Our goal: tune the biaxial strain in the (10-10) plane until the volume per atom of TlW3O9 (P6mm) comes to 14.144 Å³, to within 0.040 Å³. Each run is a PET-OMat-S calculation done in UPET 0.3.1. The settings we can run are -3.6, -2.4, -1.2 and 0 %, and those are the only ones available to us.

At 0 %, our first calculation comes out at 14.683 Å³. The value so far is too high. We know that stretching a crystal usually gives it more volume, so the next setting should be on the side this points to. That is -2.4 %, and it gives 14.123 Å³. That is within the tolerance, and the search stops after two runs. For the record, an interpolation between runs puts exactly 14.144 Å³ at roughly -2.31 %.